For 11 nitrogen-doped crystals, the substitution energy is computed one by one with PBE using the unnamed code, until a value of 1.333 eV within 0.300 eV is found. Values of the change in volume per atom are available for all candidates from earlier calculations. They are set out in the following table.

| candidate | crystal structure | defect | change in volume (%) |
|---|---|---|---|
| BaTiO3 | Cmm2 | N-doped, +2.4% biaxial strain in the (110) plane, cell of 30 atoms | 0.12 |
| TiSiC2 | Cm | N-doped, cell of 40 atoms | -0.51 |
| HfTa2Nb2C5 | R3m | N-doped, cell of 30 atoms | -0.11 |
| CsFeS2 | Immm | N-doped, cell of 32 atoms | -2.30 |
| Ti4O5 | I4/m | N-doped, cell of 36 atoms | -0.05 |
| NaTi2BiO6 | C2/m | N-doped, cell of 30 atoms | -0.86 |
| LaHf2AgO6 | Pmn2_1 | N-doped, cell of 40 atoms | 0.42 |
| SiO2 | P6_322 | N-doped, cell of 36 atoms | 0.67 |
| Al2O3 | R-3c | N-doped, cell of 40 atoms | 0.66 |
| LiCrO2 | C2/m | N-doped, cell of 32 atoms | -0.05 |
| Mg3ZnO4 | R-3m | N-doped, cell of 72 atoms | 0.39 |

Among nitrogen-doped crystals, those with a larger change in volume per atom have mostly been found to have a higher substitution energy as well. The choice is guided accordingly. For N-doped TiSiC2, the first candidate, a substitution energy of -2.307 eV is calculated. As the value lies below the target, N-doped Al2O3 is selected, having a larger change in volume per atom of 0.66 %. It gives 5.500 eV. A straight line through the last two results puts the target at a change in volume per atom of about 0.04 %. Of the remaining candidates, N-doped BaTiO3 comes nearest (0.12 %) and gives 4.923 eV. The value exceeds the target. Next, N-doped HfTa2Nb2C5 is chosen for its smaller change in volume per atom (-0.11 %), and -0.800 eV is obtained. The value falls short of the target. Next, N-doped Ti4O5 is chosen for its larger change in volume per atom (-0.05 %), and 1.491 eV is obtained. The crystal looked for is thus identified, its result matching the target of 1.333 eV.